At which pressure does the density of AlAg (Cmmm) reach 7.16 g/cm³, within 0.03 g/cm³? This is determined here through LDA calculations in SIESTA. Calculations are available only at the following settings: 0, 2.5, 5 and 10 GPa.

The run at 10 GPa returns 7.56 g/cm³. At this stage the result is too high. It is known that pressure raises the density. The search therefore moves to 2.5 GPa, where the value is 7.16 g/cm³. The target is thereby reached within the tolerance, which ends the search after a total of two runs.